For Zr2Al2O7 (C2/m), the pressure was sought at which the lattice parameter b equalled 7.2475 Å to within 0.0500 Å. The lattice parameter b was calculated with PET-OMat-S+D3(BJ) using UPET. No settings other than 0, 4, 8 and 12 GPa could be used for the runs.

The search began at 4 GPa, where the result was 7.0990 Å.

The current value was too low, and because pressure usually shortens the lattice parameters, the search turned to the side this implied. At 0 GPa the result was 7.3623 Å. Although the settings 0 GPa and 4 GPa were neighbours whose results enclosed the target of 7.2475 Å, neither result fell within the tolerance. The nearest value, 7.3623 Å, came from 0 GPa. A linear estimate between the two put the target at about 1.7 GPa.